Here is how I searched 10 crystals of space group P-6m2 that contain silicon for a bulk modulus of 92 GPa, to within 5 GPa. Each candidate was calculated separately with PBE in the unnamed plane-wave code.

From earlier calculations, the volume per atom of each candidate is already known:

\begin{tabular}{lr}
\hline
candidate & volume per atom (Å³) \\
\hline
HfWSi2 & 16.45 \\
ZnIn2SiO6 & 12.11 \\
SiSn & 27.55 \\
TiWSi2 & 15.00 \\
SiGe & 21.99 \\
ScCdSi & 19.13 \\
ScZnSi & 16.56 \\
SiC & 11.08 \\
TaWSi2 & 15.59 \\
Ti4SiGe & 15.47 \\
\hline
\end{tabular}

Among crystals of space group P-6m2 that contain silicon, a larger volume per atom has mostly gone with a lower bulk modulus in earlier results. I let that steer which candidate to try.

First up was Ti4SiGe, at 137 GPa. Too high. Next I took ScCdSi, whose volume per atom is larger (19.13 Å³), and got 75 GPa. A linear estimate from the two latest results gives a volume per atom near 18.13 Å³. I picked ScZnSi, whose volume per atom of 16.56 Å³ is closest, and found 90 GPa. That makes this the crystal I was after, matching 92 GPa closely enough.